The biaxial strain in the (001) plane at which the volume per atom of Sr2Sb2S3O2 (C2/m) comes to 20.82 Å³, within 0.07 Å³, is sought. Calculations were performed with r2SCAN+rVV10 in the unnamed plane-wave code. No settings other than -2.4, -1.2, 0, +1.2 and +2.4 % were considered in the calculations.

First, a run at +2.4 % is performed, giving 22.31 Å³. The next run used 0 %, which gave 21.57 Å³. This setting was chosen on the side indicated by physics, since stretching a crystal usually gives it more volume and the preceding value was too high. A linear estimate through the last two results gives about -2.4 %. The closest available setting, -2.4 %, is used next and yields 20.84 Å³. This value lies within the tolerance, so the search was concluded after three runs.